Calculations with CHGNet 0.3.0, performed in the chgnet package, are used to find the biaxial strain in the (001) plane at which CeFeSi (P4/nmm) has an in-plane stress of -4.1 GPa, allowing a deviation of 0.4 GPa. Calculations are available only at the settings -3, -1.5, +1.5 and +3 %.

The first run, at -1.5 %, gives -2.1 GPa.

It is established that more stretching needs more tensile stress. Since the value so far is too high, the search moved to -3 %, where the calculation gave -4.3 GPa.

The run at -3 % gives -4.3 GPa, which is close enough to -4.1 GPa. The search ends after two runs.